## Finding the strain along [0001] under uniaxial stress that gives Fe7Ni (P-6m2) a chosen density

We ask at which strain along [0001] under uniaxial stress the density of Fe7Ni (P-6m2) reaches 9.57 g/cm³, within 0.01 g/cm³, and answer with PBEsol calculations in VASP. The answer has to come from a fixed set of settings, because runs are possible only at -3, -2, -1 and 0 %.

We begin at -1 %, which gives 9.45 g/cm³. The value so far is too low. Since stretching a crystal usually lowers its density, we move to -3 %, which gives 9.57 g/cm³. That value lies close enough to the target, 9.57 g/cm³, and we stop after two runs.